Objective: find the share of Si replaced by Hf at which the band gap of Si2GeN4 (P2_1/m) reaches 1.463 eV within 0.100 eV. Each run is a PBE calculation in GPAW 26.7.0. Prior to these calculations, all structures were relaxed with PBEsol. Runs are available only at the following settings: 0, 25, 50, 75 and 100 %.

At 75 %, the calculated value is 1.891 eV.

The value is too high, and the direction of change is not yet known. A second run at 50 % gives 2.164 eV.

Direction wrong. Next run on the opposite side, at 100 %: 1.524 eV.

This value lies within the tolerance around the target of 1.463 eV, so the search stops here.

Summary of all runs, in the order carried out:

```
share replaced (%)	band gap (eV)
75	1.891
50	2.164
100	1.524
```